Problem: find the biaxial strain in the (0001) plane at which the density of InS (P-6m2) reaches 4.54 g/cm³ within 0.01 g/cm³. The density is calculated with PBE+D3(BJ) in GPAW. The set of permitted settings is restricted to -1.5, 0, +1.5 and +3 %.

The search begins at 0 %, where the value obtained is 4.70 g/cm³.

Present result: too high. Relevant relation: stretching a crystal usually lowers its density. Next setting: +3 %. Result at +3 %: 4.54 g/cm³. The result lies within the tolerance, so the search ends here.